LiInO2 (I4_1/amd): reaching a set band gap by adjusting biaxial strain in the (001) plane

I am looking for the biaxial strain in the (001) plane at which the band gap of LiInO2 (I4_1/amd) comes to 2.053 eV (within 0.004 eV), using PBE in FLEUR MaX-R8.1. For the structures I used geometries previously relaxed with PBEsol. Runs are possible only at -1, 0, +1 and +2 %, so the answer has to come from these settings.

My first calculation was at 0 %. The result is 2.006 eV. The value is below the target, and with a single point I cannot tell which way to move. I tried +1 % next and got 2.043 eV. The last step went the right way but not far enough, so I moved on to +2 %, which gives 2.053 eV. This result lies within the tolerance, and I ended the search at this point.

Below is the full list of my runs up to this point, given in the order I ran them.

| strain (%) | band gap (eV) |
|---|---|
| 0 | 2.006 |
| 1 | 2.043 |
| 2 | 2.053 |